Among 11 crystals of the WC type, I search for a transverse speed of sound of 5.2 km/s within 0.1 km/s, using PBEsol in VASP 6.6.1 for one candidate after another. From earlier calculations, I already have the mean nearest-neighbour distance for every candidate:

| candidate | mean nearest-neighbour distance (Å) |
|---|---|
| LiPt | 2.6265 |
| NbN | 2.2153 |
| VN | 2.0427 |
| RuMo | 2.7105 |
| GaP | 2.5766 |
| NbP | 2.5232 |
| HfS | 2.5787 |
| MgPt | 2.7086 |
| TaN | 2.2177 |
| CuIr | 2.6299 |
| PbTe | 3.2491 |

I chose candidates with this in mind: among crystals of the WC type, earlier results show that the transverse speed of sound is mostly lower where the mean nearest-neighbour distance is larger. LiPt comes first, and its transverse speed of sound is 2.1 km/s. That is too low, so I take a crystal with a smaller mean nearest-neighbour distance next: VN, with 2.0427 Å. It gives 6.6 km/s. A linear estimate from the last two results points to a mean nearest-neighbour distance near 2.2243 Å. The closest remaining candidate is TaN, at 2.2177 Å, which gives 4.1 km/s. From a straight line through the last two points, the target should lie at a mean nearest-neighbour distance of about 2.1407 Å. Among the remaining crystals, NbN at 2.2153 Å is closest. It gives 5.2 km/s. So this crystal is the one I was looking for, found after four runs.